The question considered is which of 16 films with (100) faces that contain tellurium reaches an ionisation energy of 6.011 eV, with a tolerance of 0.060 eV. The ionisation energy is computed candidate by candidate, with HSE06 in VASP 6.6.1. The geometries used here were obtained from an earlier relaxation with PBEsol. Earlier calculations give the following values of band gap for the candidates.

```
candidate        crystal structure    film  band gap (eV)
In2TeS(100)                 Pmn2_1   8.4 Å            1.4
LiSbTe2(100)               P-42_1m   7.3 Å            1.3
Pb3TeSeS(100)                 I4mm   4.4 Å            1.9
In2Te5(100)                   I4/m  12.0 Å            1.7
Zn5TeSeS3(100)                Imm2   3.9 Å            2.8
Hg5TeSe4(100)                I-4m2   8.8 Å            1.2
Cd3Te2Se(100)                I-4m2   4.5 Å            2.6
Te5Se(100)                      C2  17.6 Å            0.9
Mg3TeSeS(100)                 Imm2  10.7 Å            3.0
MgZnHg3Te5(100)               Imm2   9.1 Å            1.7
YAgTe2(100)                P-42_1m   6.9 Å            2.0
BaAl2Te4(100)                 I422   8.5 Å            2.9
TaBiTe4(100)                Pmn2_1   7.7 Å            1.0
KAgTe(100)                  P4/nmm  14.2 Å            1.6
LaTeF(100)                  P4/nmm   6.4 Å            1.6
Sc2GeTe4(100)                I-4m2  11.7 Å            1.1
```

In earlier results for films with (100) faces that contain tellurium, the ionisation energy was mostly higher when the band gap was larger. This tendency is used to select among the candidates.

In2Te5(100) is taken first. Its ionisation energy comes out as 5.882 eV.

This result is too low. A crystal with a larger band gap is therefore next. This is Pb3TeSeS(100), with a band gap of 1.9 eV. It gives 5.188 eV.

Contrary to the tendency assumed, Pb3TeSeS(100) gives a result further from the target. Other factors besides the band gap evidently play a part. Since the result is below target, BaAl2Te4(100) is chosen for its larger band gap of 2.9 eV. It gives 6.001 eV.

This value lies within the tolerance, which identifies the crystal sought. The search stops after three runs.